# Which biaxial strain in the (010) plane gives Mg7ZnO8 (P2/m) the volume per atom we want?

The task is to find the biaxial strain in the (010) plane at which Mg7ZnO8 (P2/m) has a volume per atom of 9.17 Å³, within 0.03 Å³, using rigid-ion Morse calculations in LAMMPS 22 Jul 2025. The calculations can only be run at a fixed set of settings: -3, -1.5, 0, +1.5 and +3 %.

At +1.5 %, the starting point, the result is 9.66 Å³. The result so far is too high, and physics points the way: stretching a crystal usually gives it more volume. Moving accordingly to -1.5 % gives 9.28 Å³. A linear estimate puts the target at about -2.4 %. With -3 % as the closest available setting, the calculation returns 9.11 Å³. No available setting hits the target. Between the neighbouring settings -3 % and -1.5 %, the results bracket 9.17 Å³ without either being close enough. Of the pair, -3 % comes nearest, at 9.11 Å³. Drawing a straight line between the two results suggests the target would be met at about -2.5 %.